This search covers 13 crystals that contain iridium. The goal is a mean nearest-neighbour distance of 2.5006 Å within 0.0200 Å, and candidates are calculated one after another using PBEsol in the unnamed plane-wave code. The table below gives the known mean atomic mass of each candidate.

| candidate | mean atomic mass (u) |
|---|---|
| Ta3IrSi4 (Pm) | 106 |
| TiCoIrRuSi8 (Pmm2) | 52 |
| Al2PtIr (Heusler) | 110 |
| Al2RhIr (Heusler) | 87 |
| Ag2RhIr (P3m1) | 128 |
| SrCaIr3O8 (R3m) | 64 |
| CaIrO3 (Cmcm) | 56 |
| Co3Ir2Si10 (R-3m) | 56 |
| Co2IrSi6 (P-3m1) | 53 |
| SrGa2Ir3 (P6/mmm) | 134 |
| IrSe2 (rutile) | 117 |
| Hf2Ti5IrSi8 (Pm) | 63 |
| IrMo3 (Pm-3n) | 120 |

For crystals that contain iridium, previous results indicate that the mean nearest-neighbour distance mostly rises with the mean atomic mass: a higher mean atomic mass tends to mean a larger mean nearest-neighbour distance. The choice of candidate follows this trend. We start with Ag2RhIr. It gives 2.6827 Å. Too high. We move to a crystal with a lower mean atomic mass, namely Ta3IrSi4 (106 u), which gives 2.4977 Å. This is close enough to the target, and the search among the candidates ends here after two runs.